**Tuning BeSe (zinc blende) to a target density by way of the share of Se replaced by Te**

Goal: find the share of Se replaced by Te at which the density of BeSe (zinc blende) reaches 4.937 g/cm³, within 0.040 g/cm³. Calculations with LDA in VASP answer this. The settings open to us are limited to 0, 16.7, 50, 83.3 and 100 %.

First run at 16.7 % gives 4.605 g/cm³. This falls short, and the right direction is not yet known. A second run at 0 % gives 4.424 g/cm³.

Following a straight line through the last two runs, about 47 % should hit the target. At 50 %, the nearest setting available, the result is 4.916 g/cm³. Close enough to 4.937 g/cm³, and the search stops here.

All runs above, in order of execution:

```
share replaced (%)	density (g/cm³)
16.7	4.605
0	4.424
50	4.916
```